A worked example: pressure and the lattice parameter c of TiNb4N5 (C2/m)

The task is to find the pressure at which TiNb4N5 (C2/m) has a lattice parameter c of 7.673 Å. A result within 0.006 Å counts. We use PET-OMat-S in UPET. The answer must come from the settings we can actually run. Those are 0, 3, 6 and 12 GPa, and only those.

First try: 0 GPa. This gives 7.693 Å. So far the value is too high. Since pressure usually shortens the lattice parameters, the search moves to 3 GPa. That run gives 7.662 Å. None of the settings gives a result within the tolerance. The target of 7.673 Å is bracketed by the neighbours 0 GPa and 3 GPa. Of these, 3 GPa comes closest, with 7.662 Å. If we join the two results by a straight line, the target sits at about 1.9 GPa.